Among 9 crystals of space group P3_121 that contain oxygen, which one has a density equal to 4.512 g/cm³, to within 0.100 g/cm³? We answer this by calculating the density of candidates in turn, using MACE-MPA-0 in MACE. The known mean atomic masses of the candidates are these.

| candidate | mean atomic mass (u) |
|---|---|
| GaBiO4 | 57.1 |
| ZnPbO2 | 76.1 |
| Li2SiPbO4 | 39.1 |
| ZrO2 | 41.1 |
| AlSbO4 | 35.5 |
| GaSbO4 | 42.6 |
| CO2 | 14.7 |
| AlNO4 | 17.5 |
| BSbO4 | 32.8 |

Among crystals of space group P3_121 that contain oxygen, a higher mean atomic mass has mostly gone with a higher density in earlier results, and this guides which candidate to try.

Take ZnPbO2 first. Its calculated density is 7.723 g/cm³.

To bring the value down, we move to Li2SiPbO4, whose mean atomic mass of 39.1 u is lower. Its result is 5.352 g/cm³.

The straight line through the last pair of results reaches the target at a mean atomic mass of about 26.0 u. We therefore take BSbO4, whose mean atomic mass is 32.8 u, and find 4.468 g/cm³.

This is the crystal that meets the target of 4.512 g/cm³, and we stop after three runs.